Calculations with WC in Elk are used to find at which pressure the Fermi velocity of CuO (rock salt) equals 4.823 ×10⁵ m/s, within 0.010 ×10⁵ m/s. The calculations start from structures that had already been relaxed with PBEsol. Calculations are available only at 0, 4, 8, 12 and 16 GPa.

The calculation at 0 GPa, the first in the series, gives 4.764 ×10⁵ m/s. The search began at the end of the range of settings, where the result came out too low. This leaves settings on one side only. With 8 GPa the calculation gives 4.894 ×10⁵ m/s. A linear estimate from the two latest runs gives about 3.6 GPa. Running at 4 GPa, the closest available setting, yields 4.826 ×10⁵ m/s. Since the value is now within the tolerance, no further runs are needed. The search took three runs in all.